Which of the crystals that contain cadmium comes closest to a target formation energy

Which of these 12 crystals that contain cadmium has a formation energy of -0.40 eV/atom, give or take 0.08 eV/atom? One candidate at a time, PBEsol calculations in SIESTA 5.4.2 answer that.

The mean atomic mass is already known for every candidate, as listed below.

| candidate | structure | mean atomic mass (u) |
|---|---|---|
| Cd2SeS | I-42d | 83.96 |
| SrCaCd4P4 | C2/m | 70.12 |
| In8CdPt | C222 | 122.60 |
| Zn3CdO4 | Cm | 46.57 |
| Cd12TeSe9S2 | Cm | 93.81 |
| CdPtTeSe | P4/mmm | 128.52 |
| Cd3HgTe2S2 | P3m1 | 107.14 |
| BaSrCd10 | P6/mmm | 112.42 |
| Cd2GeSnP4 | Aem2 | 67.51 |
| SrCdO2 | P4/mmm | 58.01 |
| CaLi4CdSn2 | R-3m | 52.21 |
| Mg5CdO6 | P4/mmm | 27.49 |

For crystals that contain cadmium, earlier results suggest that a higher mean atomic mass usually comes with a higher formation energy, so the choice follows that trend. The first candidate is Cd12TeSe9S2, and its formation energy comes out as -0.56 eV/atom. To bring the value up, Cd3HgTe2S2 is next, as its mean atomic mass is higher (107.14 u). The result is -0.38 eV/atom. With that, the search is over, since this crystal meets the target within tolerance.